Calculations with rev-vdW-DF2 in CP2K 2026.2 are used to find the biaxial strain in the (0001) plane that brings the mean nearest-neighbour distance of Cd2SO (P3m1) to 2.3161 Å, within 0.0010 Å. Calculations are available only at the following settings: 0, +1.2, +2.4 and +3.6 %.

At 0 %, the first run yields 2.3100 Å. Because stretching a crystal usually moves its atoms apart and the value so far is too low, +2.4 % is the setting to try next. It gives 2.3241 Å. A straight line through the last two runs reaches the target at about +1.0 %. The nearest available setting, +1.2 %, gives 2.3168 Å. The target of 2.3161 Å is thus met within the tolerance, and the search stops here.